# Search over biaxial strain in the (110) plane for the target mean nearest-neighbour distance of AlP (zinc blende)

This search looks for the biaxial strain in the (110) plane at which the mean nearest-neighbour distance of AlP (zinc blende) comes to 2.325 Å, within 0.002 Å, using PBE+D3(BJ) in Quantum ESPRESSO 7.5. Only the settings -2.4, -1.2, 0, +1.2 and +2.4 % are available for runs.

Starting at -1.2 %, the calculation gives 2.342 Å.

The current result is too high, and stretching a crystal usually moves its atoms apart. The next run therefore uses -2.4 % and yields 2.326 Å. This value falls within the tolerance, and the search concludes.